**The birefringence of BN (zinc blende) as a function of biaxial strain in the (001) plane**

The aim was to find the biaxial strain in the (001) plane at which BN (zinc blende) has a birefringence of -0.0321, to within 0.0030, using LDA calculations in Quantum ESPRESSO 7.5. The crystal structures had been relaxed beforehand with PBE. The available runs are restricted to -2, -1, 0, +1 and +2 %, and intermediate settings were not computed.

Starting at -2 %, we obtain 0.0329. With the first run at an extreme setting giving too high a value, there was only one way to go, and 0 % was run next, giving 0.0000. The last two runs, joined by a straight line, suggest roughly +2.0 %, and the nearest setting we could use, +2 %, yields -0.0305. This is within the tolerance, which ends the search after three runs.